Screening films that contain bromine for a given electron affinity

Which of 8 films that contain bromine has an electron affinity of 1.30 eV, within 0.10 eV? The electron affinity is calculated with SCAN in VASP 6.6.1, one candidate at a time. The structures used here had earlier been relaxed with PBE. Each candidate's band gap is known from earlier calculations and appears in the following table.

```
candidate,crystal structure,film,band gap (eV)
BaBrCl(100),P4/nmm,9.9 Å,5.35
NaBr(110),rock salt,4.3 Å,4.66
KBrO3(11-20),R3m,12.1 Å,4.56
Mg2PBr(11-20),R3m,8.5 Å,1.56
CsKBr2(11-20),R-3m,9.9 Å,4.44
RbKIBr(110),P4/mmm,14.1 Å,4.60
CsLiBr2(100),P4/nmm,15.7 Å,4.91
ZnCdBrN(11-20),R3m,6.9 Å,0.75
```

Earlier results for films that contain bromine link band gap and electron affinity: where the band gap is larger, the electron affinity is mostly smaller. This rule guides the search.

1. The first calculation, for RbKIBr(110), gives 1.45 eV.
2. The result is too high. Next is CsLiBr2(100), whose band gap is larger at 4.91 eV, and it gives 1.35 eV.

It is therefore the crystal that was sought, and no further candidates need checking.